### Looking through crystals of space group C2 for the right bulk modulus

The question was which of these 9 crystals of space group C2 reaches a bulk modulus of 36.7 GPa, give or take 2.0 GPa. I worked through them one by one with PET-OMat-S in UPET 0.3.1.

Here is the volume per atom for each candidate, taken from earlier calculations:

| candidate | volume per atom (Å³) |
|---|---|
| Cd2Cu3AgI8 | 35.62 |
| Al3Ga3In2As8 | 25.10 |
| Ga2In4SbAs5 | 28.71 |
| Si3Ge3N8 | 10.67 |
| In2CuAuSn6 | 25.33 |
| Si11Sn | 21.45 |
| Mg2Cd2Te3Se | 33.50 |
| Ga4Ag2As2SeS3 | 23.40 |
| MgAl2Se2S2 | 24.32 |

Earlier results for crystals of space group C2 show that those with a larger volume per atom mostly have a lower bulk modulus, so I used that to guide my choice. The first candidate was Cd2Cu3AgI8. Its bulk modulus is 15.3 GPa. That was too low. I tried Mg2Cd2Te3Se next, with a volume per atom of 33.50 Å³, which is smaller, and found 36.5 GPa. So this is the crystal I was looking for, and I stopped after two runs.